Which pressure gives ZnS (P4_2/mnm) a density of 3.69 g/cm³, within 0.02 g/cm³? Runs with PBE in the unnamed plane-wave code settle it. No setting other than -2, -1, 0, 0.3, 0.7, 1.5, 3, 5 and 10 GPa can be run.

A first calculation at 0 GPa yields 3.81 g/cm³. The current result is too high. Because pressure raises the density, the step goes to -2 GPa. It gives 3.69 g/cm³. That meets the target 3.69 g/cm³ within the tolerance. Search complete after two runs.